**Searching crystals that contain fluorine for a target maximum zone-centre phonon frequency without LO shift**

Using VASP at the PBE+D3 level, we looked for a crystal among 9 crystals that contain fluorine whose maximum zone-centre phonon frequency without LO shift is 240.9 cm⁻¹, within 6.0 cm⁻¹, one calculation at a time. For each candidate, the mean nearest-neighbour distance from earlier calculations is as follows:

| candidate | mean nearest-neighbour distance (Å) |
|---|---|
| SrF2 (fluorite) | 2.53 |
| AgF (rock salt) | 2.50 |
| NaF (rock salt) | 2.32 |
| LiF (rock salt) | 2.00 |
| CdF2 (fluorite) | 2.37 |
| CaF2 (fluorite) | 2.38 |
| MgF2 (fluorite) | 2.15 |
| KF (rock salt) | 2.69 |
| BaF2 (fluorite) | 2.71 |

The choice is guided by earlier results for crystals that contain fluorine: in these, a larger mean nearest-neighbour distance usually comes with a lower maximum zone-centre phonon frequency without LO shift.

1. For AgF, the first candidate, the maximum zone-centre phonon frequency without LO shift is 164.1 cm⁻¹.
2. Since the value falls short, we chose NaF, with a smaller mean nearest-neighbour distance of 2.32 Å, and obtained 244.8 cm⁻¹.

That identifies the crystal sought, and no further candidates are needed.